Finding the biaxial strain in the (001) plane that gives Ga2TeS2 (I4_1md) a chosen maximum zone-centre phonon frequency without LO shift

The task is to find the biaxial strain in the (001) plane that brings the maximum zone-centre phonon frequency without LO shift of Ga2TeS2 (I4_1md) to 369.8 cm⁻¹, within 0.5 cm⁻¹. Each run is a PBEsol calculation in VASP. Only the settings 0, +1.2, +2.4 and +3.6 % are open to us.

The starting point is 0 %. There the value is 376.9 cm⁻¹. The search starts at the edge of the range of settings. That first value is already too high. So every remaining candidate lies on one side. Next comes +1.2 %. The result is 373.3 cm⁻¹.

A straight line through the last two runs reaches the target at about +2.4 %. The nearest available setting is +2.4 %. It gives 369.9 cm⁻¹. This meets the target within the tolerance. The search took three runs.